Out of 11 antimony-doped crystals, which one has a substitution energy of 2.65 eV (within 0.09 eV)? To find out, we calculated the substitution energy for the candidates one after the other, using PBE+D3(BJ) in VASP 6.6.1. Earlier calculations give us the change in volume per atom of each candidate, listed in the following table.

| candidate | crystal structure | defect | change in volume (%) |
|---|---|---|---|
| Sc2CuSeS3 | P-6m2 | Sb-doped, cell of 28 atoms | 0.66 |
| TaNbTe2Se2 | P-6m2 | Sb-doped, cell of 24 atoms | 1.75 |
| Ga2TeSe | P-6m2 | Sb-doped, cell of 32 atoms | −1.03 |
| PtSnS4 | P-3m1 | Sb-doped, cell of 24 atoms | −0.54 |
| W3MoSe4S4 | Cm | Sb-doped, cell of 24 atoms | 1.05 |
| PtSnTe4 | P2/m | Sb-doped, cell of 24 atoms | 0.22 |
| SnSeS | Cm | Sb-doped, cell of 24 atoms | −0.79 |
| Sn2SeS3 | P3m1 | Sb-doped, cell of 36 atoms | −0.01 |
| NbW2MoS8 | P-6m2 | Sb-doped, cell of 36 atoms | 2.52 |
| Mo4Se3S5 | P3m1 | Sb-doped, cell of 36 atoms | 0.42 |
| Bi4Se3 | R-3m | Sb-doped, cell of 28 atoms | −0.59 |

To pick candidates, we used a trend from earlier results for antimony-doped crystals. There, a larger change in volume per atom mostly comes with a higher substitution energy. First we calculated Sb-doped NbW2MoS8: 4.93 eV. This is higher than we want, so we went to Sb-doped Sc2CuSeS3, whose change in volume per atom of 0.66 % is smaller. We get 2.70 eV. So this is the crystal we were looking for.